The task is to find, among 13 indium-doped crystals, a crystal whose change in volume per atom is 1.814 % within 0.100 %. I run GFN1-xTB in tblite for one candidate after another.

Here is the distance to the site's neighbours of each candidate, as known from previous calculations.

```
candidate  crystal structure                                                              defect  mean distance to neighbours (Å)
GeSiC2                   R3m                                          In-doped, cell of 28 atoms                             2.25
Al5GaAs6                P3m1                                          In-doped, cell of 48 atoms                             2.63
SiGe3C4                P-43m                                          In-doped, cell of 32 atoms                             2.21
Ti2CuS4               spinel                                          In-doped, cell of 28 atoms                             2.48
WMoS4                  P-6m2  In-doped, −3% biaxial strain in the (0001) plane, cell of 24 atoms                             2.49
AlGa4As5                 R3m                                          In-doped, cell of 30 atoms                             2.66
Si5Ge3C2                 R3m                                          In-doped, cell of 30 atoms                             2.66
GeSn                    Imm2                                          In-doped, cell of 30 atoms                             2.70
Si5GeSn2                  Pm                                          In-doped, cell of 32 atoms                             2.71
AlGa3O6                   R3                                          In-doped, cell of 40 atoms                             2.21
Al2AsP                   R3m                                          In-doped, cell of 28 atoms                             2.64
Al4GaP5                  R3m                                          In-doped, cell of 30 atoms                             2.63
GaAs                wurtzite                                          In-doped, cell of 36 atoms                             2.66
```

I choose the candidates using a trend from earlier results: among indium-doped crystals, the change in volume per atom is mostly smaller where the distance to the site's neighbours is larger. Starting with In-doped AlGa3O6, I find 2.617 %. Since the value is too high, I move to In-doped GeSiC2, whose distance to the site's neighbours is larger at 2.25 Å. The result is 1.883 %. So this crystal is the one I wanted, and I stop here.